For AlIn3N4 (P3m1), I need the share of Al replaced by Ga that brings the lattice parameter a to 3.4199 Å, within 0.0010 Å. The runs use PBEsol in Quantum ESPRESSO. Only 0, 33.3, 66.7 and 100 % can be computed, so I stay with those.

First run, at 33.3 %: 3.4272 Å. The result is too high. With only one point I do not know which way to move, so I run 0 %: 3.4194 Å. This result is within the tolerance, so no further runs are needed. Between the runs, the exact target of 3.4199 Å would lie at about 2.1 %.